Among 13 crystals of space group R-3m, one with a static permittivity of 5.3, within 0.3, is sought. Calculations use r2SCAN+D3(BJ)-ATM in the unnamed code, one candidate per run. For each candidate, band gap is already available from earlier calculations:

| candidate | band gap (eV) |
|---|---|
| GaCuO2 | 1.3 |
| ZnCl2 | 5.0 |
| CdCN2 | 2.8 |
| YAgO2 | 2.9 |
| YAuO2 | 3.0 |
| YCuO2 | 2.9 |
| BaSrTe2 | 2.0 |
| K5CuSb2 | 1.4 |
| ScAlN2 | 1.2 |
| AlGaAu2O4 | 0.6 |
| MgCl2 | 6.5 |
| AlGaCu2O4 | 1.7 |
| CaCl2 | 5.8 |

The choice of candidate follows a trend seen in earlier results for crystals of space group R-3m. There, a larger band gap mostly comes with a lower static permittivity.

The search starts with BaSrTe2, which gives 10.8. The last value is too high. Moving to a larger band gap, the next candidate is YAuO2, with 3.0 eV. It gives 11.0. The result for YAuO2 moved away from the target, contrary to the rule of thumb. The band gap is therefore not the only factor. The search continues. Since the value exceeds the target, ZnCl2 is chosen next for its larger band gap of 5.0 eV. Result: 8.6. The result is above the target, so the next candidate has a larger band gap: CaCl2, at 5.8 eV. It gives 5.1. This crystal is the one sought. The search is complete.